The goal is a lattice parameter a of 4.691 Å for AlP (zinc blende), with a tolerance of 0.050 Å, and the setting we vary is the share of P replaced by N. Each run is a PBEsol calculation in VASP. Runs exist for 0, 25, 50, 75 and 100 %. Those are the only settings we can pick from.

At 25 %, the first calculation comes out at 5.179 Å. We're above the target, and from one run we can't see which way to go. The next run, at 75 %, gives 4.656 Å. So the result falls within the tolerance, and the search is finished after two runs. If we interpolate between the runs, exactly 4.691 Å would come at about 71.7 %.